Task: find the share of Ga replaced by Al at which the lattice parameter a of Ga8Te3Se3S2 (Pm) reaches 6.645 Å, within 0.004 Å. Each run calculates the lattice parameter a with PBE+D3(BJ) in GPAW. Runs are possible only at 0, 25, 62.5, 87.5 and 100 %.

A first run at 100 % yields 6.587 Å.

Result of the first run, at the edge of the range: too low. The search therefore moves to the only side left and runs 87.5 %, obtaining 6.596 Å.

Drawing a straight line through the last two runs puts the target at about 19 %. The run at 25 %, nearest to it, gives 6.647 Å.

This is within the tolerance, so the search ends.